The aim is to find the biaxial strain in its plane at which the film height of PdPtS4 (single layer) reaches 2.595 Å, to within 0.010 Å. The film height is calculated with rev-vdW-DF2 in CP2K 2026.2. Calculations are available only at the following settings: -3, -1.5, 0, +1.5 and +3 %.

Starting at 0 %, the result is 2.536 Å. The value is too low. As a single run gives no direction, a second is made at -3 %, giving 2.659 Å. A linear estimate from the last two runs puts the target at about -1.4 %. The closest setting available is -1.5 %, and it gives 2.597 Å. The result agrees with the target of 2.595 Å within the tolerance, so the search stops here.